Target for Cd2Pt (antifluorite): a mean nearest-neighbour distance of 2.7367 Å, within 0.0090 Å. I vary the share of Cd replaced by Ga and calculate each setting with PET-OMAD-S in UPET. Runs are possible at 0, 25, 50, 75 and 100 % only, so I have to work with those points.

Starting point: 75 %, giving 2.6183 Å. Too low. With a single run I cannot tell the direction, so I make a second run at 100 %, which gives 2.5631 Å. A straight line through the last two runs reaches the target at about 21 %. The nearest available setting is 25 %, which gives 2.7072 Å. The linear estimate from the last two runs is about 10 %. Nearest setting available: 0 %. Result: 2.7419 Å. Close enough to 2.7367 Å. I stop the search after four runs.

The table below gives every run in the order it was made.

```
share replaced (%)  mean nearest-neighbour distance (Å)
75                                               2.6183
100                                              2.5631
25                                               2.7072
0                                                2.7419
```